**Which of the crystals that contain boron has the wanted longitudinal speed of sound**

Calculations in UPET with PET-OMAD-S give the longitudinal speed of sound of one candidate at a time. The search covers 11 crystals that contain boron. The target is 4.58 km/s, within 0.20 km/s. Earlier calculations give the volume per atom of each candidate. The table lists them.

\begin{tabular}{lrr}
\hline
candidate & structure & volume per atom (Å³) \\
\hline
ScAlGaBP4 & Pm & 18.403 \\
AlB4As5 & Imm2 & 15.210 \\
CaGeBH & P3m1 & 12.874 \\
Ga2BP3 & Cc & 16.709 \\
InBSb2 & P3m1 & 25.038 \\
MgSnB2O6 & R-3 & 9.623 \\
TiVB2 & C2/m & 9.570 \\
Sr2BN2Cl & R-3m & 20.166 \\
Ti3PbB & Pm-3m & 16.052 \\
Al6GaBN8 & P-42m & 9.946 \\
GaBSb2 & P-4m2 & 22.724 \\
\hline
\end{tabular}

The choice is guided by earlier results. In crystals that contain boron, a larger volume per atom mostly comes with a lower longitudinal speed of sound.

The search begins with ScAlGaBP4. It gives 6.22 km/s. Too high. We move to a larger volume per atom and pick GaBSb2 (22.724 Å³). The result is 4.50 km/s. The result matches 4.58 km/s within the tolerance. The search among the crystals stops here.